Searching elemental crystals for a target shear modulus

The search asks which of 10 elemental crystals has a shear modulus of 554.1 GPa, within 5.0 GPa. The shear modulus is calculated with LDA in CP2K, one candidate at a time. Values of the volume per atom for all candidates, taken from earlier calculations, appear in the following table.

```
candidate	volume per atom (Å³)
Sn (I4_1/amd)	26.034
Si (Cmcm)	21.053
Co (hcp)	10.121
As (R-3m)	20.454
Ge (Pm-3m)	18.460
Se (Pbam)	21.492
Sn (diamond)	32.973
Mn (fcc)	10.081
Te (Cmmm)	31.415
C (diamond)	5.518
```

In earlier results for elemental crystals, a lower shear modulus mostly appears together with a larger volume per atom, and the search used this relation to decide which candidates to calculate.

The search begins with Te, and the calculation gives 9.1 GPa.

Being below the target, this calls for a smaller volume per atom. The next candidate is therefore C, whose volume per atom of 5.518 Å³ leads to 550.6 GPa.

This crystal is therefore the one the search was looking for, found after two runs.